## Finding a target maximum zone-centre phonon frequency without LO shift among crystals that contain lead

To find, among 9 crystals that contain lead, the one with a maximum zone-centre phonon frequency without LO shift of 231.74 cm⁻¹, within 5.00 cm⁻¹, I calculated the candidates one by one using EAM in LAMMPS 22 Jul 2025.

The table below lists the mean atomic mass of each candidate, which was already known.

```
candidate,mean atomic mass (u)
Cu3Pb (R-3m),99.46
Cu2Pb (I4/mmm),111.43
AuPb4 (Ccce),205.15
Au2Pb (cubic Laves),200.38
Al2Pb (CdI2 type),87.05
AgPb (CsCl type),157.53
Au3Pb (Cu3Au type),199.53
FeCoAgPb (F-43m),107.46
CoAg2Pb (Heusler),120.47
```

Among crystals that contain lead, a higher mean atomic mass has mostly gone with a lower maximum zone-centre phonon frequency without LO shift in earlier results, which helped decide which candidate to try.

For CoAg2Pb, the first one I calculated, the result was 134.92 cm⁻¹. The value fell short, so I went on to Al2Pb, whose mean atomic mass of 87.05 u is lower. It came out at 232.24 cm⁻¹. That matches 231.74 cm⁻¹, so this crystal is the one the search was after.